Calculations with PET-OMat-S in UPET are used to find which of 8 films with (11-20) faces has a surface energy of 0.50 J/m² to within 0.07 J/m², treating one candidate at a time. The mean nearest-neighbour distance of each candidate is known from earlier calculations and is listed below.

<table>
<tr><th>candidate</th><th>crystal structure</th><th>film</th><th>mean nearest-neighbour distance (Å)</th></tr>
<tr><td>SrAl2Si2(11-20)</td><td>P-3m1</td><td>6.3 Å</td><td>2.6124</td></tr>
<tr><td>FeCo2(11-20)</td><td>P-3m1</td><td>6.2 Å</td><td>2.4019</td></tr>
<tr><td>YCuTe2(11-20)</td><td>P3m1</td><td>4.3 Å</td><td>2.6633</td></tr>
<tr><td>GaIn3AsN3(11-20)</td><td>P3m1</td><td>5.4 Å</td><td>2.1343</td></tr>
<tr><td>MgCdTe2(11-20)</td><td>P3m1</td><td>6.9 Å</td><td>2.7826</td></tr>
<tr><td>Co2Pd(11-20)</td><td>CdI2 type</td><td>6.6 Å</td><td>2.4299</td></tr>
<tr><td>GaAlN2(11-20)</td><td>R3m</td><td>7.8 Å</td><td>1.8718</td></tr>
<tr><td>SiGePbC(11-20)</td><td>P3m1</td><td>7.6 Å</td><td>2.0821</td></tr>
</table>

For films with (11-20) faces, the surface energy is mostly lower where the mean nearest-neighbour distance is larger, according to earlier results. This relation informs the selection. The first calculation concerns MgCdTe2(11-20). Its surface energy comes out at 0.24 J/m². This is below the target, so a crystal with a smaller mean nearest-neighbour distance is taken next. The choice is YCuTe2(11-20), whose mean nearest-neighbour distance is 2.6633 Å, and it gives 0.34 J/m². From the last two results, a straight line gives a mean nearest-neighbour distance of about 2.4724 Å as the estimate for the target. The candidate closest to it among those remaining is Co2Pd(11-20) (2.4299 Å), for which the calculation gives 1.87 J/m². Joining the last two results by a straight line places the target near a mean nearest-neighbour distance of 2.6389 Å. Among the candidates left, SrAl2Si2(11-20) (2.6124 Å) is the closest, and its calculation yields 0.73 J/m². This concludes the search without a suitable crystal. The computed values, read together with the search rule, indicate that the wanted mean nearest-neighbour distance lies between 2.6124 Å and 2.6633 Å. The list of untried candidates contains none in that range. The nearest result was 0.34 J/m², found for YCuTe2(11-20).